The search is for one of 10 crystals that contain arsenic with an effective electron mass of 0.328 mₑ, give or take 0.010 mₑ. Each candidate is calculated in turn with PBEsol in VASP.

We can start from earlier results, which give the following values of band gap for the candidates.

| candidate | structure | band gap (eV) |
|---|---|---|
| SrCdAsI | Pmm2 | 0.82 |
| Al3Ga2Sb2As3 | Cm | 0.82 |
| CsMg4As2P | P4/mmm | 1.18 |
| As2PN5 | Cm | 1.89 |
| Zn2SiSnAs4 | I-4 | 0.48 |
| Ga10SbAs2P7 | Pm | 0.52 |
| Al3Ga2As3P2 | Imm2 | 1.28 |
| Na6AsPSe8 | P-4 | 0.59 |
| Al2InSb2As | I-4m2 | 0.34 |
| SrCaAsI | Pmm2 | 0.63 |

Past results for crystals that contain arsenic point the way, since a larger band gap in these crystals has mostly come with a larger effective electron mass.

Al3Ga2Sb2As3 goes first, and its effective electron mass comes out at 0.249 mₑ. That falls short of the target, which points to a larger band gap. The choice is CsMg4As2P, with a band gap of 1.18 eV, and it comes out at 0.333 mₑ. This is the crystal we were looking for.